Using PBE+D3(BJ) in GPAW 26.7.0, I calculate the mean nearest-neighbour distance of one candidate at a time until one of 12 crystals of space group Cm reaches 2.73 Å, within 0.02 Å. As a guide, here is the known mean atomic mass of each candidate.

```
candidate      mean atomic mass (u)
TaV2AsS6                       55.0
SnSeS                          76.6
InBiS3                         84.0
AlInS3                         47.6
Sn4Se5S3                       80.5
In3Sb3Te4SeS4                  95.2
GaIn3TeSe3                     97.3
FeSbS4                         51.0
Ge2AsP                         62.8
HfMoS4                         67.1
BiSb3Te3Se3                   119.4
AsPBr4N2                       56.7
```

Among crystals of space group Cm, a higher mean atomic mass mostly goes with a larger mean nearest-neighbour distance, as earlier results show. This tells me which candidate to try.

I begin the search with Sn4Se5S3 and obtain a mean nearest-neighbour distance of 2.65 Å. The result lies below the target. Next I take InBiS3, with a higher mean atomic mass of 84.0 u, and obtain 2.59 Å. Contrary to the rule of thumb, InBiS3 takes the value further from the target. Evidently the mean atomic mass does not decide everything, and I continue. Since the value is too low, I choose a crystal with a higher mean atomic mass, namely In3Sb3Te4SeS4 at 95.2 u. Its result is 2.74 Å. So this is the crystal the search was after, and I stop here.